At which strain along [100] under uniaxial stress does the uniaxial stress of CuAg5Sn2 (Pmm2) come to 1.622 GPa, to within 0.200 GPa? Calculations with PBE in VASP 6.6.1 are used to find out. Permitted settings for the runs: -2.4, -1.2, +1.2 and +2.4 %.

A first calculation at -1.2 % yields -0.775 GPa. Given that the present value is too low and that more stretching needs more tensile stress, the appropriate next setting is +1.2 %. It gives 0.796 GPa. A straight line through the last two runs reaches the target at about +2.5 %. The nearest available setting is +2.4 %, which gives 1.482 GPa. The deviation from the target is within the tolerance, which ends the search.

For reference, the runs are tabulated below in the order in which they were carried out.

```
strain (%)  uniaxial stress (GPa)
-1.2                       -0.775
1.2                         0.796
2.4                         1.482
```